Determination of the pressure that yields a target mean nearest-neighbour distance in Ba2ScCu3O7 (Pmmm)

Using the unnamed code at the PBEsol level, we search for the pressure at which the mean nearest-neighbour distance of Ba2ScCu3O7 (Pmmm) equals 2.015 Å within 0.001 Å. In the present work, only the settings 0, 2, 4 and 8 GPa were accessible to calculation.

At 0 GPa, the first result is 2.041 Å. The current value is too high. As pressure usually brings the atoms closer together, the appropriate next setting is 4 GPa, for which the calculation returned 2.028 Å. A straight line through the last two runs reaches the target at approximately 8.0 GPa. The nearest available setting, 8 GPa, gives 2.015 Å. The result agrees with the target of 2.015 Å within the tolerance, which concludes the search.